## Target lattice parameter a of GaAgTe2 (I-42d): scan over pressure

At which pressure does the lattice parameter a of GaAgTe2 (I-42d) come to 6.249 Å, within 0.004 Å? Runs with PBEsol in VASP 6.6.1 were made to find out. Only the settings 0, 0.5, 1 and 2 GPa were available for the runs.

At 0 GPa, the first run gave 6.270 Å.

With the value so far too high, the search moved to the side indicated by the physics, because pressure usually shortens the lattice parameters. The run at 0.5 GPa gave 6.250 Å.

This was close enough to 6.249 Å, and the search was closed after two runs.